From a set of 8 crystals of space group Ama2, a crystal with a density of states near the Fermi level of 1.489 states/eV per atom, within 0.040 states/eV per atom, is to be found by successive PBE calculations with Quantum ESPRESSO 7.5.

For each candidate, the mean nearest-neighbour distance obtained in earlier calculations is summarised in the table below.

```
candidate,mean nearest-neighbour distance (Å)
TaW3,2.6339
NbV2Zn,2.4976
NbV2Al,2.5132
MnFeNiPd,2.5766
NbV2In,2.6236
TiW3,2.6035
NbV2Ga,2.5054
NbW3,2.6289
```

The choice of candidates is guided by earlier results for crystals of space group Ama2, in which those with a larger mean nearest-neighbour distance mostly show a lower density of states near the Fermi level.

1. The first candidate, MnFeNiPd, yields a density of states near the Fermi level of 1.002 states/eV per atom.
2. As the result is too low, NbV2Ga is calculated next, its mean nearest-neighbour distance of 2.5054 Å being smaller. It yields 1.579 states/eV per atom.
3. Taking a straight line through the preceding two results, a mean nearest-neighbour distance near 2.5165 Å is predicted. Among the remaining crystals, NbV2Al (2.5132 Å) is nearest and yields 1.512 states/eV per atom.

This crystal is therefore the one sought, and the search was ended after three runs.